**The biaxial strain in the (0001) plane at which Al2Ge2Te5 (P-3m1) reaches the wanted density**

The question was at which biaxial strain in the (0001) plane the density of Al2Ge2Te5 (P-3m1) reaches 5.856 g/cm³, to within 0.020 g/cm³. I've tried to answer it with rev-vdW-DF2 calculations in VASP 6.6.1. Bear in mind that the only settings available for runs are -2.4, -1.2, 0, +1.2 and +2.4 %.

Starting at 0 %, I obtained 5.685 g/cm³.

Because stretching a crystal usually lowers its density, a value that is too low tells you which side of the range to search. I therefore went to −1.2 % and got 5.768 g/cm³.

Fitting a straight line to the last two runs points to about −2.5 %. The run at −2.4 %, as close to that as the settings allow, gave 5.852 g/cm³.

That falls within the tolerance, so no further runs were needed.